For BC2N (P222_1), we want the strain along [001] under uniaxial stress that gives a mean nearest-neighbour distance of 1.5481 Å within 0.0008 Å. Calculations with PBEsol in Quantum ESPRESSO settle this. We can run the calculations at -1, 0, +1 and +2 %, and at no other settings.

Our first run is at 0 %. It yields 1.5463 Å. Our value is too low. It is known that stretching a crystal usually moves its atoms apart. Following that, we try +2 % and obtain 1.5544 Å.

The runs at 0 % and +2 % bracket the target. A run at +1 %, between the two, gives 1.5503 Å. No setting meets the target of 1.5481 Å. The neighbouring settings 0 % and +1 % give results on either side of it, but neither falls within the tolerance. The closer one is 0 %, with 1.5463 Å. A straight line between the two results reaches the target at about +0.5 %.